Selecting from crystals that contain antimony by minimum direct gap

Of 14 crystals that contain antimony, one was sought with a minimum direct gap of 0.85 eV, within 0.05 eV. The minimum direct gap was calculated candidate by candidate, using revTPSS in VASP. The calculations started from structures already relaxed with r2SCAN.

Listed below is the mean atomic mass of each candidate, known in advance.

| candidate | mean atomic mass (u) |
|---|---|
| CsSb (P2_1/c) | 127.34 |
| GePbSb2TeSe4 (Cm) | 107.43 |
| Al5SbAs3P (R3m) | 51.24 |
| Sc2Hg3Sb4 (P-43m) | 130.97 |
| K2TaSbO6 (P4/mmm) | 47.69 |
| Al3Ga2InSb6 (Pm) | 88.81 |
| Al3SbAs2 (I-4m2) | 58.76 |
| NbFeSb (half-Heusler) | 90.17 |
| Na3SbO4 (I-43m) | 31.84 |
| B3SbAs2 (P3m1) | 50.67 |
| Al4GaSb5 (Imm2) | 78.65 |
| AlIn2Sb2As (Imm2) | 95.84 |
| AlIn2SbP2 (I-4m2) | 73.39 |
| Ge2BiSbS5 (Cm) | 70.70 |

Among crystals that contain antimony, a higher mean atomic mass had mostly gone with a smaller minimum direct gap in earlier results. The search was steered by this. First candidate: Al4GaSb5. Its minimum direct gap came out as 1.25 eV. Since the value was too high, the next candidate needed a higher mean atomic mass. AlIn2Sb2As, at 95.84 u, was run and gave 0.19 eV. A linear estimate gave a mean atomic mass of about 85.14 u for the target. Among the remaining crystals, Al3Ga2InSb6 (88.81 u) came nearest. It gave 0.64 eV. The search ended without a match. The results so far and the rule guiding the search indicated that the wanted crystal should have a mean atomic mass between 78.65 u and 88.81 u, but none of the untried candidates fell in that range. The closest result was that of Al3Ga2InSb6, at 0.64 eV.